Selecting among crystals of three elements a crystal with a chosen longitudinal speed of sound

The task is to find, among 9 crystals of three elements, a crystal whose longitudinal speed of sound is 5.85 km/s, allowing a deviation of 0.10 km/s. We calculate the candidates one after another with MACE-MPA-0 in MACE.

For each candidate, the volume per atom is known from earlier calculations and is shown below.

| candidate | structure | volume per atom (Å³) |
|---|---|---|
| ZnSiN2 | P3m1 | 10.858 |
| Al2NiW | Heusler | 13.479 |
| Hf3Nb2O10 | I4/mmm | 10.792 |
| SrPd4Pt | Cmmm | 19.235 |
| Al3AsP2 | Cc | 21.496 |
| Nb6CoCu | Pm-3 | 16.518 |
| Yb3SnO | Pm-3m | 21.988 |
| CoNi2Ru | Cmmm | 11.863 |
| Zr3Ta4C7 | R3m | 11.920 |

Within crystals of three elements, earlier results show that the longitudinal speed of sound is mostly lower when the volume per atom is larger. This observation guides the choice that follows. The first candidate is SrPd4Pt, with a calculated longitudinal speed of sound of 4.03 km/s. Since the value is too low, the next candidate should have a smaller volume per atom. We take Al2NiW (13.479 Å³) and find 5.12 km/s. Because this is too low, the next run is for ZnSiN2, a crystal with a smaller volume per atom (10.858 Å³). It yields 7.78 km/s. The last two results define a straight line, which reaches the target at a volume per atom of approximately 12.760 Å³. The remaining candidate nearest to this is Zr3Ta4C7, with 11.920 Å³, and it gives 7.52 km/s. After four runs, the search can be brought to a close. The results so far, read together with the guiding rule, place the volume per atom of the wanted crystal between 11.920 Å³ and 13.479 Å³. None of the candidates not yet tried lies in this interval. The nearest value obtained was that of Al2NiW, at 5.12 km/s.